# A crystal among films with (100) faces with the target density of states near the Fermi level

I went looking among 12 films with (100) faces for one with a density of states near the Fermi level of 0.658 states/eV per atom (tolerance 0.010 states/eV per atom), running the unnamed code with r2SCAN+D3(BJ)-ATM on one candidate after another.

The table below lists the mean nearest-neighbour distance of each candidate, which I took from earlier calculations.

| candidate | crystal structure | film | mean nearest-neighbour distance (Å) |
|---|---|---|---|
| ZrPd7As2(100) | I4/mmm | 8.1 Å | 2.5424 |
| ZrZnAgC2(100) | I-4m2 | 8.1 Å | 2.0965 |
| ThGaSi(100) | I-4m2 | 6.2 Å | 2.6435 |
| TiGe2(100) | Fddd | 6.2 Å | 2.5344 |
| HfTiSi3Ge(100) | C2 | 4.3 Å | 2.4750 |
| NbSiAs(100) | P4/nmm | 10.4 Å | 2.5717 |
| TiIrO4(100) | Cmmm | 12.7 Å | 1.9141 |
| Ti4O5(100) | I4/m | 6.6 Å | 1.9733 |
| Ti3MoSi2C6(100) | C2 | 14.5 Å | 1.9071 |
| TiAl2(100) | Cmmm | 7.8 Å | 2.7354 |
| LaTiO3(100) | Pnma | 8.4 Å | 2.0297 |
| ThCu2Si2(100) | I4/mmm | 8.2 Å | 2.4872 |

Earlier results for films with (100) faces show that those with a larger mean nearest-neighbour distance mostly have a higher density of states near the Fermi level, so I used that to guide my choice.

I began with TiIrO4(100) and found a density of states near the Fermi level of 0.444 states/eV per atom.

Too low. Next I took HfTiSi3Ge(100), whose mean nearest-neighbour distance is larger (2.4750 Å), and got 0.470 states/eV per atom.

As the last result was too low, the search moved to a larger mean nearest-neighbour distance and took TiAl2(100) (2.7354 Å), giving 0.659 states/eV per atom.

So this one fits, and I did not need to look further.